Looking among crystals of two elements for a given minimum optical phonon frequency

Target: a minimum optical phonon frequency of 144.2 cm⁻¹ (tolerance 8.0 cm⁻¹) among 8 crystals of two elements. I run rSCAN in VASP 6.6.1 on one candidate after another. From earlier calculations I already have the volume per atom of each candidate:

| candidate | volume per atom (Å³) |
|---|---|
| CaF2 (fluorite) | 13.383 |
| NbAs (I4_1md) | 17.680 |
| SiGe3 (P3m1) | 22.159 |
| SrC2 (I4/mmm) | 19.019 |
| SiGe (Pmma) | 21.415 |
| InP (wurtzite) | 25.680 |
| MgF2 (fluorite) | 9.760 |
| NiSi2 (fluorite) | 12.991 |

In earlier results for crystals of two elements, volumes per atom and minimum optical phonon frequencies mostly move in opposite directions, a larger volume per atom with a lower minimum optical phonon frequency. That guides which candidate I try.

I start with InP: 65.5 cm⁻¹.

Below target, so I go to SiGe, with a smaller volume per atom of 21.415 Å³, and get 108.7 cm⁻¹.

Taking the last two results as a straight line, the target lies at a volume per atom near 17.910 Å³, so I calculate NbAs (17.680 Å³) next: 146.0 cm⁻¹.

That is the one. I stop here.